# Finding the biaxial strain in the (001) plane at which KLaTi2O6 (Amm2) has the desired in-plane stress

For KLaTi2O6 (Amm2), the biaxial strain in the (001) plane is sought at which the in-plane stress equals −3.712 GPa to within 0.800 GPa. The calculations use PBEsol in Quantum ESPRESSO. Runs can be carried out at the following settings only: -2, -1, +1 and +2 %.

Starting at −2 %, the result is −8.372 GPa. As more stretching needs more tensile stress, and the present result is too low, the setting +1 % lies on the appropriate side. Its run gives 3.684 GPa. A linear estimate through the two latest runs gives about −0.8 %. The run at the nearest setting, −1 %, yields −4.022 GPa. The target is −3.712 GPa, and this result falls within the tolerance. The search ends after three runs.